Matching a target volume per atom within crystals of space group C2/m

A crystal is sought among 8 crystals of space group C2/m whose volume per atom lies within 0.500 Å³ of 16.102 Å³. The candidates are calculated in turn with r2SCAN, run in VASP. The search is guided by the mean atomic mass, which is known for all candidates:

| candidate | mean atomic mass (u) |
|---|---|
| Ge6Te2Se3S | 80.0 |
| La4SiO8 | 54.7 |
| TaW2Si6 | 79.7 |
| ZrHfTi2O8 | 41.1 |
| FeRuBi2O6 | 67.1 |
| HfSiGe2O8 | 40.0 |
| HfTiMo2S8 | 56.2 |
| ZrPtSn2S8 | 65.0 |

Among crystals of space group C2/m, earlier results show a common trend: the higher the mean atomic mass, the larger the volume per atom, in most cases. This trend directs the search.

For HfTiMo2S8, chosen first, the result is 19.470 Å³. A candidate with a lower mean atomic mass should bring the value down. The next one is ZrHfTi2O8, whose mean atomic mass is 41.1 u, and it gives 11.537 Å³. The result is below the target. The next candidate should have a higher mean atomic mass, and La4SiO8 (mean atomic mass 54.7 u) gives 16.364 Å³. Its result lies within the tolerance, so this is the crystal that was looked for.